At which strain along [100] under uniaxial stress does the mean nearest-neighbour distance of WSnO5 (Pm) come to 1.8991 Å, within 0.0005 Å? The following runs with PBEsol in VASP settle this. The available settings are -2.4, -1.2, 0, +1.2 and +2.4 %. Calculations at any other setting cannot be requested.

A first run at +1.2 % yields 1.8948 Å.

The value is too low. With only one run we cannot tell the direction, so we try -1.2 % next and get 1.8990 Å.

With that, the target is reached within the tolerance and the workflow stops.